We search 13 crystals of four elements for a volume per atom of 14.4 Å³, within 0.6 Å³, calculating one candidate at a time with PBEsol in Quantum ESPRESSO 7.5.

The mean atomic mass of each candidate is already known and listed below.

\begin{tabular}{lrr}
\hline
candidate & structure & mean atomic mass (u) \\
\hline
AlGaCO & P3m1 & 31.18 \\
Na2CaZrS4 & Pc & 38.19 \\
MgHg2TeSe2 & Immm & 118.50 \\
MgZrAl2O6 & Imm2 & 26.55 \\
GaInB2N4 & Cm & 32.77 \\
TiTaVC2 & R3m & 60.76 \\
TiTa2VSe8 & C2/m & 91.04 \\
Ga3In2AsN4 & P1 & 56.98 \\
SrCu3AuSb2 & R3m & 102.68 \\
Ba3TaRhO7 & I4mm & 67.32 \\
Mg6TeSeO12 & R-3 & 27.22 \\
Cd4Hg2SeS5 & P3m1 & 90.84 \\
NbRuCN & R3m & 55.00 \\
\hline
\end{tabular}

Previous work on crystals of four elements shows that their mean atomic masses and volumes per atom mostly increase together, which guides the selection.

Starting with NbRuCN, we obtain a volume per atom of 10.5 Å³.

To raise the result, we choose Ba3TaRhO7, whose mean atomic mass of 67.32 u is higher. The calculation gives 14.7 Å³.

This crystal is therefore the one sought, and the search ends after two runs.